Problem: find the pressure for which the calculated volume per atom of Ba2TaAlSe6 (P4/mmm) lies within 0.060 Å³ of 26.408 Å³. Method: PBE, in GPAW 26.7.0. Only the following settings are available for runs: 0, 1, 2 and 3 GPa.

A first calculation at 0 GPa yields 26.869 Å³.

At this stage the value is too high. Physics helps with the next step: pressure lowers the volume per atom. We therefore choose 1 GPa, which gives 26.407 Å³. This result is close enough to the target of 26.408 Å³, and we stop here after two runs.